# The Poisson's ratio of AlInAsP (Pmm2) as a function of the biaxial strain in the (001) plane

Using Quantum ESPRESSO 7.5 with PBEsol, runs at several settings were made to find the biaxial strain in the (001) plane at which the Poisson's ratio of AlInAsP (Pmm2) is 0.2882, within 0.0008. Only the settings -1.5, -1, -0.5 and 0 % were available for the runs.

The search begins at 0 %, where the result is 0.2857.

A value below the target was obtained in the first run, which used a setting at one end of the range. The search is therefore continued on the one remaining side, with -0.5 %. The result is 0.2895.

Neither -0.5 % nor 0 % meets the tolerance, although the target of 0.2882 lies between their results and the two settings are neighbours. The closest result is 0.2895, from -0.5 %. Drawing a straight line between both results gives about -0.33 % for the target.